SevenNet-l3i5+D3(BJ) calculations in SevenNet are used to find at which share of Si replaced by Ge the volume per atom of CoSi (P2_13) equals 11.7 Å³, within 0.1 Å³. Calculations can be carried out only at the following settings: 0, 25, 50, 75 and 100 %.

A first run at 50 % yields 11.3 Å³.

A second run at 0 % is needed, as the value is too low and one point does not show the direction. It gives 10.5 Å³.

Using a straight line through the last two runs, the estimate is about 75 %. The nearest setting, 75 %, yields 11.7 Å³.

That result lies within the tolerance, so the search stops here after three runs.